Tuning the density of Zr2HfTiO8 (Pm) by biaxial strain in the (100) plane

To find out which biaxial strain in the (100) plane brought the density of Zr2HfTiO8 (Pm) to 6.793 g/cm³ (within 0.010 g/cm³), I did a series of calculations in UPET 0.3.1 with PET-OMat-S+D3(BJ). Runs were possible at -2.25, -1.5, -0.75 and 0 % and at no other settings.

I started at -1.5 %, which gave 6.720 g/cm³. With the result too low, I used the fact that stretching a crystal usually lowers its density to pick the side of the next step. -2.25 % gave 6.791 g/cm³. With that run inside the tolerance, the search was complete after two runs.